## Screening crystals that contain silver for a target formation energy

We search 11 crystals that contain silver for one with a formation energy of -2.0169 eV/atom to within 0.0300 eV/atom, computing each candidate in turn with PBE in VASP 6.6.1. The mean atomic mass of each candidate is already known and listed below.

```
candidate          mean atomic mass (u)
InAgSe (P4/mmm)                  100.55
Cu2AgSn (P-6m2)                   88.42
Ag6SnSb (Pmm2)                   110.96
Cu2AgSn (P2_1/m)                  88.42
NaAgO (P-42m)                     48.95
CoCuAgSn (F-43m)                  87.26
AgPbN (P6_3mc)                   109.69
Al2CuAg (P-6m2)                   56.34
NiAgSb2 (P-3m1)                  102.52
Al2CuAgO4 (P-6m2)                 36.17
Li2AgP (P6_3/mmc)                 38.18
```

For crystals that contain silver, a higher formation energy has mostly been found together with a higher mean atomic mass, and the selection relies on this.

1. For NaAgO, the first candidate, the formation energy comes out as -0.6378 eV/atom.
2. Too high: the next candidate needs a lower mean atomic mass. Al2CuAgO4, at 36.17 u, yields -2.0269 eV/atom.

The search concludes with this crystal, which matches the target.